Target: an elastic constant C12 of 124.9 GPa, within 3.0 GPa, among 12 crystals of space group P-6m2 that contain phosphorus. Each candidate is calculated in turn with PBEsol in VASP.

Earlier calculations give the following values of mean nearest-neighbour distance for the candidates.

```
candidate	mean nearest-neighbour distance (Å)
KHfPBr2	2.706
K2Be2AsP	2.578
Nb2AsP	2.545
KZrPBr2	2.727
RbBa2PCl2	3.215
Mg2PCl	2.581
Sr2NiCuP2	2.570
KTiPBr2	2.621
Ca2PBr	2.851
Mg2PBr	2.647
CsZnP	2.800
Ta4NbP5	2.520
```

The choice was guided by earlier results for crystals of space group P-6m2 that contain phosphorus: where the mean nearest-neighbour distance is larger, the elastic constant C12 is mostly lower.

The first candidate is K2Be2AsP, with an elastic constant C12 of 30.0 GPa.

Too low. Next comes Ta4NbP5, whose mean nearest-neighbour distance is smaller (2.520 Å). Result: 124.8 GPa.

The search is complete after two runs: Ta4NbP5 gives 124.8 GPa.